# Finding the pressure at which CsPt2Se3 (R-3m) reaches a target mean nearest-neighbour distance

The mean nearest-neighbour distance of CsPt2Se3 (R-3m) should come to 2.5875 Å, within 0.0040 Å. Calculations in UPET with PET-MAD-S 1.6 show at which pressure this happens. Runs are possible only at 0, 2, 4 and 6 GPa.

Starting at 0 GPa, the calculation returns 2.6580 Å. With the value too high, the search turns to 4 GPa, because pressure usually brings the atoms closer together. The run gives 2.6049 Å. The linear estimate from the last two runs is about 5.3 GPa. We run at 6 GPa, the closest available setting, and get 2.5869 Å. The value falls within the tolerance. No further run is needed.